## Locating a given formation energy among crystals that contain bismuth

The aim was to find which of 11 crystals that contain bismuth had a formation energy of -0.82 eV/atom, within 0.10 eV/atom. The formation energy was calculated with SevenNet-0 in SevenNet for one candidate at a time. Previously calculated values of the volume per atom for the candidates were as follows.

| candidate | volume per atom (Å³) |
|---|---|
| LaIn2BiO6 (Pmn2_1) | 14.37 |
| PtBi2 (P31m) | 27.33 |
| Zn4Bi2S (P4/mmm) | 25.31 |
| KZr2BiO6 (Pmm2) | 15.09 |
| PtSnBi2O6 (R-3) | 14.31 |
| LaScAlBiO6 (I-4) | 12.18 |
| CuBiO2 (Pma2) | 16.86 |
| LiPd2BiO4 (P4/nmm) | 13.54 |
| Ca3BiPO8 (R3m) | 14.27 |
| GaFe6Bi (P-6m2) | 13.87 |
| Ni2BiSb (P-6m2) | 18.56 |

Among crystals that contain bismuth, a larger volume per atom had been found mostly to go with a higher formation energy in earlier results. The search made use of this trend.

LiPd2BiO4 was calculated first, and its formation energy was found to be -1.05 eV/atom. The value lay below the target, so the search moved to a larger volume per atom. For LaIn2BiO6, with 14.37 Å³, the calculation gave -1.97 eV/atom. For LaIn2BiO6, the result moved in the wrong direction, so the volume per atom alone did not determine the outcome. To raise the result, a candidate with a larger volume per atom was selected, namely Ni2BiSb (18.56 Å³). It gave -0.15 eV/atom. By a linear estimate from the two latest results, the target corresponds to a volume per atom of about 17.02 Å³. The closest remaining candidate, CuBiO2 at 16.86 Å³, yielded -0.78 eV/atom. The value agreed with the target of -0.82 eV/atom, so this crystal was taken as the one sought.